**Notes on biaxial strain in the (11-20) plane and the target Debye temperature of ZnSiN2 (R3m)**

Question: at which biaxial strain in the (11-20) plane does the Debye temperature of ZnSiN2 (R3m) reach 663.18 K, within 1.00 K? Calculations with PBEsol in Quantum ESPRESSO are used to find out. Runs can be done only at 0, +1.5, +3 and +4.5 %.

Run 1, at 0 %, yields 666.21 K.

Too high on the first run, which already used an extreme setting. The remaining choices all lie on one side. Trying +1.5 %: 663.55 K. Close enough to 663.18 K. Stopped after two runs.